Among 11 crystals that contain copper, a crystal with an elastic constant C33 of 255.4 GPa, within 4.0 GPa, was sought. Candidates were calculated one after another using EAM in LAMMPS. For each candidate, volume per atom was available from earlier calculations and is shown here.

```
candidate  structure  volume per atom (Å³)
NiCu2Pt          R3m                12.192
CuAg         WC type                14.921
Co3Ni3Cu2       R-3m                11.429
Co3Cu2         P-3m1                12.903
Ti3Cu7Mo3        R3m                14.088
Co4Cu3Ag      I4/mmm                12.253
Cu4Ag5        I4/mmm                15.182
Cu2AgPt       I4/mmm                13.520
Co2NiCu3      P4/mmm                11.397
CoCu3       P6_3/mmc                11.754
AlNiCu3          R3m                12.576
```

The choice was guided by earlier results for crystals that contain copper: in most of them, a larger volume per atom came with a lower elastic constant C33.

The search began with NiCu2Pt, whose elastic constant C33 came out as 240.5 GPa. The value was too low. The search moved to a smaller volume per atom with CoCu3 (11.754 Å³), which gave 254.9 GPa. This crystal met the tolerance, and the search ended with it. In total, two runs were made.